Finding the strain along [100] under uniaxial stress that gives TaNbN2 (C2) the wanted density

Task: find the strain along [100] under uniaxial stress at which the density of TaNbN2 (C2) reaches 11.614 g/cm³, within 0.010 g/cm³. We answer this with PBE calculations in VASP. The available settings are -3.6, -2.4, -1.2 and 0 %. No other values can be used.

The search starts at 0 %, with a result of 11.451 g/cm³.

So far the result is too low. We use a known fact here: stretching a crystal usually lowers its density. This points to -2.4 %, which gives 11.608 g/cm³. This lies within the tolerance. The search took two runs.